## Search among crystals of space group Imm2 for a specified density

Among 9 crystals of space group Imm2, the one with a density of 4.28 g/cm³, within 0.20 g/cm³, was sought. The density was calculated for one candidate at a time at the PET-OMat-S level with UPET. The table below summarizes the mean atomic mass of the candidates, which was known prior to the search.

```
candidate,mean atomic mass (u)
NiPtMo,116.6
ZrTi2TaVN5,48.9
Ga2In3Sb4As,104.6
Ta4Nb4PC7,75.7
GaIn2BiSb2,125.3
Sb2As2Te4SeS,101.5
GeSn5C4,71.4
P3N5,20.4
AlGa2Sb2N,70.7
```

The choice of the next candidate was based on earlier results for crystals of space group Imm2, according to which a higher mean atomic mass is mostly accompanied by a higher density.

1. The first candidate was Ta4Nb4PC7, for which a density of 10.22 g/cm³ was obtained.
2. As the value was too high, P3N5 was taken next because of its lower mean atomic mass of 20.4 u. A value of 3.50 g/cm³ was obtained.
3. Since the value fell short of the target, ZrTi2TaVN5, with a higher mean atomic mass of 48.9 u, was calculated next, yielding 7.90 g/cm³.

The search did not yield the wanted crystal. According to the rule followed and the results collected, its mean atomic mass should lie between 20.4 u and 48.9 u. No candidate that remains untried has a mean atomic mass in this interval. The closest result was obtained for P3N5, for which 3.50 g/cm³ was computed.